Identifying a crystal with a given volume per atom among crystals of space group Pm that contain sulfur

The task is to find, among 12 crystals of space group Pm that contain sulfur, a crystal whose volume per atom is 21.3 Å³, within 0.6 Å³. Each candidate is calculated in turn with PBEsol as implemented in the unnamed plane-wave code. The table below lists the known mean atomic mass of every candidate.

```
candidate	mean atomic mass (u)
Sn2TeS	99
Al2Cu2SO3	33
Ag6MoGeS8	67
AlGaCd2As2S2	67
Zr4S5O3	48
Sn4TeSeS2	93
Pb2TeS	144
Ca4Zr3HfS12	50
Cd4Te2SeS	102
Sr2SeSO6	38
Zn2CdHgSe3S	89
Ge2TeS	76
```

Among crystals of space group Pm that contain sulfur, a higher mean atomic mass has mostly gone together with a larger volume per atom in earlier results, and the choice of candidates is guided by this. A first calculation for Sn2TeS yields 29.1 Å³. Because this is too high, the search moves to Ca4Zr3HfS12, a crystal with a lower mean atomic mass of 50 u. Its result is 20.9 Å³. This crystal is therefore the one that was sought, and the search ends after two runs.